## Which of the crystals that contain caesium has the maximum zone-centre phonon frequency without LO shift we are after?

We have 13 crystals that contain caesium and want the one with a maximum zone-centre phonon frequency without LO shift of 160 cm⁻¹, allowing 20 cm⁻¹. The maximum zone-centre phonon frequency without LO shift is calculated with SevenNet-0 in SevenNet 0.13.0 for one candidate at a time.

We start from the volume per atom of each candidate, which earlier calculations provide. The values are collected below.

```
candidate           structure  volume per atom (Å³)
CsBaH3       cubic perovskite                26.590
Cs2LiInBr6              Fm-3m                34.146
Cs2Sr2BrCl5            I4/mmm                38.507
Cs6I4O                   R-3c                52.644
Cs2CuAuO2                C2/m                29.180
Cs3MgBr5               I4/mcm                42.664
Cs4HCl2F                 Cmmm                35.613
CsRb3Br2F2             I4/mmm                35.692
CsYTi2O6               P4/mmm                12.481
Cs2CuAsI6               Fm-3m                39.070
Cs2AgAsCl6              Fm-3m                29.845
CsRb3Br2Cl2            I4/mmm                42.050
CsTlBr3      cubic perovskite                40.580
```

We pick candidates with one trend in mind. In earlier results for crystals that contain caesium, a larger volume per atom mostly came with a lower maximum zone-centre phonon frequency without LO shift.

1. First we calculate CsYTi2O6 and obtain 755 cm⁻¹.
2. The value is too high, so we choose Cs4HCl2F, which has a larger volume per atom of 35.613 Å³. The calculation gives 684 cm⁻¹.
3. Too high. Next is Cs3MgBr5, whose volume per atom is larger, at 42.664 Å³. Its result is 291 cm⁻¹.
4. That is too high, so the next candidate should have a larger volume per atom: Cs6I4O, with 52.644 Å³. It gives 153 cm⁻¹.

That is close enough to the target of 160 cm⁻¹, so the search ends with this crystal after four runs.